Task: among 11 crystals of space group Pmn2_1, find one with a formation energy of −0.3266 eV/atom ± 0.0800 eV/atom. Candidates are calculated one by one with PBE in the unnamed plane-wave code. Earlier calculations give the volume per atom of all candidates. They are collected in the following table.

| candidate | volume per atom (Å³) |
|---|---|
| SrRu2PbO6 | 12.53 |
| OsAsP | 16.14 |
| CoAgSn2 | 20.07 |
| Ni2SiAs | 13.29 |
| MgZnO2 | 12.25 |
| GePbCl4 | 32.67 |
| AlCoAgSb | 17.21 |
| MgCoAgSb | 17.46 |
| GaCoAgO3 | 12.01 |
| NiRu5 | 13.38 |
| SrTi2PbO6 | 12.33 |

In earlier results for crystals of space group Pmn2_1, the formation energy is mostly higher where the volume per atom is larger. This was taken as a guide for the search among crystals of space group Pmn2_1.

The search begins with MgCoAgSb, which gives 0.0393 eV/atom. The value exceeds the target. A smaller volume per atom is chosen, that of OsAsP (16.14 Å³), giving −0.3721 eV/atom. The crystal sought is therefore this one. No further candidates were examined.